### Biaxial strain in the (010) plane as a means to set the density of WMoO6 (Pmn2_1)

The aim here is to find the biaxial strain in the (010) plane that gives WMoO6 (Pmn2_1) a density of 6.275 g/cm³, within 0.006 g/cm³. All runs use r2SCAN+rVV10, in VASP 6.6.1. The available runs are limited to -1, 0, +1 and +2 %.

A first run is made at 0 %. The result is 6.363 g/cm³. So far the value is too high. It is known that stretching a crystal usually lowers its density. The search therefore moves to +1 %, which gives 6.319 g/cm³.

By a linear estimate from the last two runs, the target lies at about +2.0 %. The next run is at +2 %, the closest setting. It gives 6.275 g/cm³. That is within the tolerance, so no further run is needed.